Objective: identify which of 13 crystals of two elements has a Young's modulus of 197.5 GPa, within 6.0 GPa. The Young's modulus is calculated with r2SCAN in VASP 6.6.1, one candidate at a time.

Candidate volumes per atom from earlier calculations are tabulated below.

| candidate | volume per atom (Å³) |
|---|---|
| SiGe (P6_3mc) | 21.344 |
| In2Pt (antifluorite) | 21.954 |
| Mg2C (antifluorite) | 13.229 |
| Ge7C (P-43m) | 19.855 |
| PdS (P4_2/m) | 17.367 |
| CaO (rock salt) | 13.879 |
| Si2Pb (P3m1) | 25.819 |
| MgSe (wurtzite) | 26.189 |
| Nb3Ag (Fm-3m) | 17.819 |
| PtSi2 (Pnnm) | 15.987 |
| Cu2S (Pn-3m) | 19.734 |
| YBi (rock salt) | 31.700 |
| Rh2P (antifluorite) | 13.970 |

The choice of candidate follows a trend seen in earlier results for crystals of two elements. There, a larger volume per atom mostly comes with a lower Young's modulus. The first candidate is Cu2S, with a Young's modulus of 5.3 GPa. The last value is too low. Moving to a smaller volume per atom, the next candidate is Mg2C, with 13.229 Å³. It gives 207.2 GPa. Joining the last two results by a straight line gives a volume per atom of roughly 13.542 Å³ for the target. The closest candidate left is CaO, with 13.879 Å³. It gives 199.7 GPa. The target of 197.5 GPa is met by this crystal, and the search stops here.